Which thickness of a film with (110) faces brings HfC (zinc blende) to the target ionisation energy?

Here we search for the thickness of a film with (110) faces at which the ionisation energy of HfC (zinc blende) equals 3.129 eV to within 0.020 eV, using revTPSS in VASP. The crystal structures used here had been relaxed beforehand with PBE. The settings we can compute are limited to 3.6, 7.1, 10.7 and 14.3 Å.

The starting point is 7.1 Å, with a result of 3.291 eV.

The result is too high, and with just one run the direction is unclear. We therefore try 10.7 Å, which gives 3.142 eV.

We have our answer: 10.7 Å, with a result of 3.142 eV. That took two runs.